The aim is to find, among 10 crystals that contain nickel, one whose net spin moment per atom equals 0.34 μB within 0.07 μB. Candidates are calculated one at a time with LAK, using VASP 6.6.1. For each candidate, the mean nearest-neighbour distance from earlier calculations is given below.

| candidate | mean nearest-neighbour distance (Å) |
|---|---|
| FeNi3 (Cu3Au type) | 2.532 |
| GaNi3 (Cu3Au type) | 2.546 |
| MnNiO2 (P2/m) | 2.169 |
| CdNiO2 (P4/mmm) | 2.276 |
| NiO (rock salt) | 2.120 |
| Fe2Ni (antifluorite) | 2.419 |
| FeNi2Pt (C2/m) | 2.566 |
| Fe3Ni2Pt (P4/mmm) | 2.573 |
| Ni2Ru2SiGe (P4mm) | 2.392 |
| VNiSi (half-Heusler) | 2.382 |

Earlier results for crystals that contain nickel show that those with a larger mean nearest-neighbour distance mostly have a larger net spin moment per atom. This guides the choice of candidates. We start with FeNi3, which gives 1.37 μB. Being above the target, the result calls for a smaller mean nearest-neighbour distance. The next candidate, CdNiO2 at 2.276 Å, gives 0.00 μB. Linear estimation from the last two results points to a mean nearest-neighbour distance of about 2.340 Å. We take VNiSi, whose mean nearest-neighbour distance of 2.382 Å is the closest available, and obtain 0.33 μB. The search is thus complete after three runs, with this crystal as the result.